**Finding a target mean nearest-neighbour distance among crystals of three elements**

Among 11 crystals of three elements, one with a mean nearest-neighbour distance of 2.0250 Å (tolerance 0.0300 Å) is wanted. Candidates are calculated singly with r2SCAN in the unnamed code. The mean atomic mass is available for each candidate beforehand:

| candidate | structure | mean atomic mass (u) |
|---|---|---|
| Ni6Pb2B | P-62m | 86.37 |
| MgSb2O6 | C2/m | 40.42 |
| RbClO3 | R3m | 33.78 |
| Ti3Co4Ag | C2/m | 60.90 |
| YAl2N3 | P2_1/m | 30.82 |
| Al4CuIr5 | P4/mmm | 113.26 |
| RbCuCl3 | P6_3/mmc | 51.07 |
| GaIn3As4 | R3m | 89.23 |
| NbCuN2 | R-3m | 46.12 |
| Mg2ZnIn | Imm2 | 57.20 |
| Sn4Se5S3 | Cm | 80.49 |

Earlier results for crystals of three elements show that those with a higher mean atomic mass mostly have a larger mean nearest-neighbour distance. This guides the choice of the next candidate.

1. We start with GaIn3As4. Its mean nearest-neighbour distance comes out as 2.5703 Å.
2. Since the value is too high, we choose RbCuCl3, whose mean atomic mass is lower at 51.07 u. The result is 2.6378 Å.
3. Contrary to the rule of thumb, RbCuCl3 moved the result away from the target. The mean atomic mass alone does not decide. Since the value is too high, we choose YAl2N3, whose mean atomic mass is lower at 30.82 u. The result is 2.0198 Å.

The search therefore ends here, with this crystal as the one sought.